Using PBEsol in VASP 6.6.1, the effective hole mass of 9 crystals that contain arsenic is calculated one at a time until one comes to 0.190 mₑ, within 0.010 mₑ.

Here is the minimum direct gap of each candidate, as known from earlier calculations:

```
candidate   structure  minimum direct gap (eV)
Ba4As2O        I4/mmm                    0.541
Ca3AsN          Pm-3m                    0.620
Al4CdAs4S         R3m                    1.444
Al5GaAs6         Pmm2                    1.317
CsHgAs3O6          R3                    1.813
Al5InAs6         Pmm2                    1.169
CaSiAsP    I2_12_12_1                    1.221
AlGaInAs3        Imm2                    0.450
Mg6As3P          R-3m                    0.746
```

The choice was guided by earlier results for crystals that contain arsenic, where those with a larger minimum direct gap mostly had a larger effective hole mass.

Starting with AlGaInAs3, the result was 0.086 mₑ. Too low, so the search moved to a larger minimum direct gap. The next candidate, Ca3AsN with 0.620 eV, gave 0.187 mₑ. That matches the target of 0.190 mₑ within the tolerance, so this is the crystal I was looking for. It took two runs to find it.